Determination of the biaxial strain in the (0001) plane at which VMn4Cr2W (R-3m) attains a prescribed volume per atom

The aim is to find the biaxial strain in the (0001) plane that brings the volume per atom of VMn4Cr2W (R-3m) to 11.674 Å³, within 0.010 Å³. This is done by a sequence of calculations with PET-OMAD-S in UPET 0.3.1. The settings open to calculation are restricted to 0, +0.75, +1.5 and +2.25 %.

The search is begun at 0 %, where 11.528 Å³ is obtained. Because the current result is too low and stretching a crystal usually gives it more volume, the search proceeds to +1.5 %. The value found there is 11.667 Å³. This value lies within the tolerance of the target, so the search is concluded after two runs.